## Searching crystals of four elements for one with the wanted formation energy

I looked for one of 9 crystals of four elements with a formation energy of -0.901 eV/atom within 0.080 eV/atom, calculating the candidates one by one with r2SCAN in GPAW 26.7.0. We already have the mean atomic mass for all of them, as listed here.

```
candidate   structure  mean atomic mass (u)
ZnPb2Te2Se       P3m1                 135.7
InB2Bi2As          Cm                 104.9
Zr2HfSiO8        Pmmm                  43.1
Si2GeSnO8          C2                  31.3
LiZnPtSn        F-43m                  96.5
Li2MgSnS4          Pc                  35.6
Hf2NiPtGe2      P-4m2                 126.0
Co2NiPtSi4         Pm                  60.5
AlInTlAs3          Cm                  95.2
```

For crystals of four elements, previous results suggest that where the mean atomic mass is higher, the formation energy is mostly higher too. I let that guide the search.

1. I started with Zr2HfSiO8, which came out at -3.303 eV/atom.
2. Too low, so I moved to a crystal with a higher mean atomic mass, namely Hf2NiPtGe2 (126.0 u), which gave -0.918 eV/atom.

This crystal fits the target, so no further candidates needed checking.